The question is at which thickness of a hydrogen-capped film with (311) faces the minimum direct gap of Si (diamond) reaches 1.13 eV, within 0.04 eV. We answer it with PBEsol calculations in GPAW 26.7.0. Before these calculations, all structures had been relaxed with HSE06. Keep in mind that the calculations are available at 6.6, 9.8, 13.1 and 16.4 Å and at no other settings.

A first calculation at 13.1 Å returns 1.23 eV. That is too high, and a single run does not tell us which way to move. A second run at 6.6 Å gives 1.89 eV. The last change took us further from the target. Running instead at 16.4 Å, on the opposite side, gives 1.13 eV. This falls inside the tolerance, so no further runs are needed. In total the search took three runs.